The question is which of 12 films that contain arsenic has an ionisation energy of 11.0 eV, within 0.1 eV. The ionisation energy is calculated with HSE06@PBE in GPAW 26.7.0, one candidate after the other. The crystal structures were relaxed with r2SCAN before these calculations.

Below is the band gap for each candidate. These values come from earlier calculations.

| candidate | crystal structure | film | band gap (eV) |
|---|---|---|---|
| GaIn2AsP2(010) | Imm2 | 6.1 Å | 1.09 |
| Al2AsP(11-20) | R3m | 5.9 Å | 1.05 |
| Ga6As5P(010) | Cm | 17.9 Å | 1.51 |
| AlGaInAs3(10-10) | P6_3mc | 7.1 Å | 1.65 |
| Ga3AlAs4(11-20) | P3m1 | 6.0 Å | 1.54 |
| Al3As2P(100) | I-4m2 | 4.0 Å | 2.80 |
| Al2In3As3P2(010) | Cm | 4.1 Å | 2.48 |
| Sr3As4(010) | Fdd2 | 8.9 Å | 1.24 |
| RbAsF6(11-20) | R-3 | 3.8 Å | 8.33 |
| AlGaAsP(010) | Cm | 11.8 Å | 1.76 |
| Ga2InAs3(010) | Cmc2_1 | 10.6 Å | 1.45 |
| Ga2AsP(11-20) | R3m | 7.8 Å | 1.78 |

For films that contain arsenic, earlier results link the two properties. Those with a larger band gap mostly have a higher ionisation energy. The next candidate is chosen on this basis.

The first candidate is Al2AsP(11-20). Its ionisation energy comes out as 5.9 eV. This falls short. The next candidate, RbAsF6(11-20), has a larger band gap of 8.33 eV. Its result is 11.0 eV. This is the one that was looked for. The search stops after two runs.